Sought: one of 11 crystals of two elements with a bulk modulus of 136.50 GPa, within 4.00 GPa. Candidates are calculated one at a time with MEAM in LAMMPS. Earlier calculations give the volume per atom for each candidate, as follows.

```
candidate  structure  volume per atom (Å³)
CoNi5           C2/m                 10.97
Fe3Co          Fm-3m                 11.63
Co2Ni3          Immm                 10.99
Ti3Ni5          Amm2                 12.83
Al6Co           Immm                 15.07
Fe7Co           Cmmm                 11.65
Ni5Pd           P2/m                 11.73
Fe5Ni           C2/m                 11.70
TiCo       CsCl type                 12.47
CoNi2           C2/m                 10.99
MgAl7          P-6m2                 17.41
```

The choice is guided by earlier results for crystals of two elements: a larger volume per atom usually comes with a lower bulk modulus.

Starting with Ni5Pd gives a bulk modulus of 187.32 GPa.

This is too high, so the next candidate has a larger volume per atom: Al6Co, with 15.07 Å³. It gives 98.74 GPa.

The value falls short of the target, so the next candidate has a smaller volume per atom. Ti3Ni5, at 12.83 Å³, gives 139.08 GPa.

This meets the target within the tolerance, so the search ends here with this crystal.